Target: a density of states near the Fermi level of 0.52 states/eV per atom for WP2 (C2/m), with a tolerance of 0.01 states/eV per atom. The setting to vary is the thickness of a film with (010) faces, and the calculations use r2SCAN in the unnamed code. We can only run the calculations at 4.7, 6.3, 7.9 and 9.4 Å.

At 7.9 Å, the first result is 0.47 states/eV per atom. Too low so far. To learn which way to move, we add a run at 4.7 Å, which gives 0.55 states/eV per atom. Between 4.7 Å and 7.9 Å the value crosses the target, so we place the next run at 6.3 Å. The result is 0.52 states/eV per atom. This meets the target of 0.52 states/eV per atom within the tolerance. The search is complete.